Calculations with PET-OMat-S in UPET 0.3.1 were run on one candidate at a time to find which of 10 crystals of three elements had a shear modulus of 34.29 GPa, within 5.00 GPa.

Values of volume per atom for each candidate, taken from earlier calculations, were as follows.

```
candidate  structure  volume per atom (Å³)
GdYGe2          Amm2                  23.5
Hf2VC3        I4/mmm                  11.5
Zr4Fe3Mo5       C2/m                  16.7
Al5Co2Pt3       C2/m                  13.6
TaNb7N8        P-6m2                  10.9
NbCoRu          Imma                  14.2
Co3NiB2         Fmm2                   8.7
PdPt7Se8          Pm                  20.4
CoRuSi2         P2_1                  12.1
Co2NiPt         C2/m                  12.2
```

In earlier results for crystals of three elements, a lower shear modulus was mostly found where the volume per atom was larger. This trend guided the search.

Zr4Fe3Mo5 was calculated first and gave 44.91 GPa. To bring the value down toward the target, PdPt7Se8 was taken next for its larger volume per atom of 20.4 Å³. The result was 32.36 GPa. Its result lay close enough to the target of 34.29 GPa, so this was the crystal that was looked for.